# Selecting from crystals that contain strontium by formation energy

The task is to find which of 12 crystals that contain strontium has a formation energy of −1.2414 eV/atom, within 0.1000 eV/atom. The formation energy is calculated for one candidate at a time, with PBEsol in SIESTA.

Earlier calculations give the mean nearest-neighbour distance for every candidate. They are listed below.

```
candidate,mean nearest-neighbour distance (Å)
Sr4MgCdSi4O14 (P-4),1.814
Sr6GeSnO2 (P4/mmm),2.734
K5SrCaP3 (I-4m2),3.227
Sr2ZrRuO6 (P4/mmm),2.154
SrLaInO4 (I4mm),2.174
Sr2CdReO6 (Fm-3m),2.132
SrSeO4 (F-43m),1.915
SrSiP (R3),2.624
Sr2SnPbO6 (Fm-3m),2.235
SrTiO3 (I4/mcm),2.089
Sr2SiO4 (I4/mmm),2.026
SrZrPI (R3m),2.803
```

The choice of candidates is guided by earlier results. For crystals that contain strontium, those with a larger mean nearest-neighbour distance mostly have a higher formation energy. Sr2ZrRuO6 is calculated first. It gives −2.7250 eV/atom. This is below the target. The next crystal is SrZrPI, whose mean nearest-neighbour distance of 2.803 Å is larger. It gives −1.2573 eV/atom. The result matches the target of −1.2414 eV/atom within the tolerance. The search ends with this crystal.